Calculations with PBE+D3(BJ) in GPAW are used to find the biaxial strain in the (0001) plane at which the band gap of GaSe (P-6m2) matches 1.17 eV, with a tolerance of 0.02 eV. Runs were possible at -2.25, -1.5, -0.75 and 0 % only, and the discussion below is confined to these settings.

The first calculation, at -0.75 %, gives 0.97 eV. As the value falls short of the target and the direction of change is not yet known, a second run is carried out at 0 %. It gives 0.79 eV. The straight line defined by the last two results crosses the target at roughly -1.58 %. The run at -1.5 %, the nearest setting, gives 1.16 eV. The result agrees with the target of 1.17 eV to within the tolerance, so no further runs are required.